### WO3 (Pbcn): pressure required for a target lattice parameter b

Search over the pressure for WO3 (Pbcn), target lattice parameter b 7.7179 Å, tolerance 0.0200 Å. Method r2SCAN, program unnamed. Available settings for the runs: 0, 4, 8 and 12 GPa. No other values can be run.

First run at 12 GPa: 7.3852 Å. The value is too low. Pressure usually shortens the lattice parameters, so the search moves to 8 GPa, which gives 7.4752 Å. The last two runs, joined by a straight line, put the target near -2.8 GPa. At 0 GPa, the nearest setting, the result is 7.7193 Å. That meets the target 7.7179 Å within tolerance. Search stopped after three runs.